Picking one crystal from crystals that contain oxygen by its band gap

Among 16 crystals that contain oxygen, one with a band gap of 1.5 eV, within 0.2 eV, is sought. Each candidate gets its own PBEsol calculation in VASP. From earlier calculations, formation energy for each candidate is as follows.

| candidate | structure | formation energy (eV/atom) |
|---|---|---|
| La4AlGa3O12 | R-3 | -2.968 |
| Li3TaNb2O9 | Cm | -2.624 |
| AlWO4 | C2/m | -2.584 |
| SrRu2PbO6 | Fm-3m | -1.451 |
| Sr2SnPbO6 | I4/m | -2.065 |
| K2TiO3 | Immm | -2.155 |
| TaBi2SbO10 | P4mm | -1.162 |
| Mg3MnO4 | C2/m | -2.421 |
| NaLaZr2O6 | P4/mmm | -3.251 |
| Na2HfMoO6 | R3 | -2.519 |
| RuO2 | P4_2/mnm | -1.156 |
| Zr2TiO6 | C222 | -3.141 |
| ScAl2InO6 | I-42m | -2.713 |
| La2O3 | R-3c | -3.467 |
| BaSrTiNbO6 | F-43m | -3.131 |
| CaTiO2F2 | R3m | -3.321 |

Earlier results for crystals that contain oxygen show that those with a higher formation energy mostly have a smaller band gap. This guides the choice.

A first calculation for Zr2TiO6 gives 4.2 eV. That is too high, so the next candidate should have a higher formation energy: Sr2SnPbO6, with -2.065 eV/atom, which gives 0.9 eV. Linear estimate from the last two results: a formation energy of about -2.261 eV/atom. Next is K2TiO3 (-2.155 eV/atom), the closest left, with 0.9 eV. That is below the target, so the next candidate should have a lower formation energy: Mg3MnO4, whose formation energy is -2.421 eV/atom. It gives 1.5 eV. That matches the target of 1.5 eV within the tolerance. Search done after four runs.